# Looking among crystals that contain bismuth for one with a given mean nearest-neighbour distance

Here 9 crystals that contain bismuth are screened for a mean nearest-neighbour distance of 2.378 Å, with a tolerance of 0.030 Å, by calculating one candidate after the other with PBEsol in VASP 6.6.1.

The table below gives the mean atomic mass of each candidate, which is already available.

| candidate | mean atomic mass (u) |
|---|---|
| GaPbBiTe4 (I-4m2) | 142.33 |
| Cu3BiP (Pmm2) | 86.12 |
| BiSbTe3 (Cc) | 142.71 |
| InCu4Bi (P-6m2) | 96.33 |
| BiClF2 (P4/mmm) | 70.61 |
| BiSbSe3 (Pnma) | 113.53 |
| CaBiAsO6 (P312) | 46.66 |
| NaBiTe2 (I4_1/amd) | 121.79 |
| NaLaMg4Bi4 (P2/m) | 109.50 |

Earlier results for crystals that contain bismuth show that those with a higher mean atomic mass mostly have a larger mean nearest-neighbour distance, which helps guide the choice of the next candidate.

First up is NaBiTe2, with a result of 3.111 Å. That is too high, so the next candidate should have a mean atomic mass that is lower: CaBiAsO6, with 46.66 u. It gives 1.951 Å. A linear estimate from the last two results points to a mean atomic mass of roughly 74.32 u. The nearest remaining crystal is BiClF2 (70.61 u), and its result is 2.363 Å. This crystal fits the requirement, so no further candidates need to be checked.